## Finding the pressure that gives CdSnO2 (P4/nmm) the wanted lattice parameter a

To find out at which pressure the lattice parameter a of CdSnO2 (P4/nmm) equals 4.0452 Å within 0.0010 Å, a series of PBE+D3(BJ) runs was made in VASP 6.6.1. Runs exist for 0, 0.5, 1 and 1.5 GPa and for no other settings.

At 0 GPa, the first result is 4.0534 Å.

So far the result is too high. We know that pressure usually shortens the lattice parameters, so the search moves to 0.5 GPa. That run gives 4.0456 Å.

That is within the tolerance, so the search stops here.